# Screening crystals that contain nitrogen for a target density

Calculations with SevenNet at the SevenNet-l3i5 level were carried out candidate by candidate to find which of 13 crystals that contain nitrogen has a density of 4.6 g/cm³ within 0.3 g/cm³.

The mean atomic mass of each candidate, which was already known, is listed in the following table.

\begin{tabular}{lr}
\hline
candidate & mean atomic mass (u) \\
\hline
Na3Ga2In3N6 (P-6) & 45.49 \\
ZrHf3N2 (Amm2) & 109.12 \\
ScN (P6\_3/mmc) & 29.48 \\
Hf2CN (P-6m2) & 95.75 \\
YInN2 (I4\_1/amd) & 57.94 \\
Ti3TlN (Pm-3m) & 72.40 \\
WMoN (Imma) & 97.93 \\
TiNb5N6 (P-3m1) & 49.70 \\
ZrHfTi2VN5 (Imm2) & 48.64 \\
B5SbN6 (P3m1) & 21.65 \\
Sc2Al2InN5 (R-3m) & 32.87 \\
Al2InN3 (Cmc2\_1) & 35.13 \\
Hf4N3 (I4/mmm) & 108.00 \\
\hline
\end{tabular}

Since earlier results for crystals that contain nitrogen show that a higher mean atomic mass mostly goes with a higher density, the candidates are chosen with this in mind.

We began with Hf4N3, whose density comes out as 13.4 g/cm³.

Being too high, this led us to a candidate with a lower mean atomic mass, namely ScN (29.48 u), for which the calculation gives 3.6 g/cm³.

On a linear estimate from the two most recent results, the target corresponds to a mean atomic mass near 37.49 u. The closest remaining candidate is Al2InN3, at 35.13 u. Its result is 4.8 g/cm³.

This matches the target of 4.6 g/cm³ within the tolerance, so this crystal is the one in question.